For Mg4CdO5 (Immm), the share of Mg replaced by Ca giving a mean nearest-neighbour distance of 2.2813 Å within 0.0100 Å is sought by calculation (PBEsol, Quantum ESPRESSO 7.5). The calculations can be done at 0, 25, 50, 75 and 100 % and at no other settings.

The first calculation, at 100 %, yields 2.3631 Å. The starting setting was the end of the available range, and its value was too high. The search can move in one direction only. Next: 75 %, giving 2.2825 Å. The target was 2.2813 Å, and this result is within tolerance. Done.